## Finding the pressure that gives BaAl2SnO6 (P4/mmm) a chosen density

Let's find the pressure at which the density of BaAl2SnO6 (P4/mmm) hits 6.46 g/cm³, within 0.03 g/cm³. We use VASP with PBEsol for each run. The list of possible settings is short: 0, 4, 8, 12 and 16 GPa. Nothing outside that list can be run.

First we try 0 GPa. The result is 6.32 g/cm³.

The result is too low. It helps to recall that pressure raises the density. Following that, we try 8 GPa, which gives 6.59 g/cm³.

Putting a straight line through the last two results puts the target at roughly 4.1 GPa. The closest setting is 4 GPa, and there we get 6.46 g/cm³.

That is within the tolerance, and the search stops after three runs.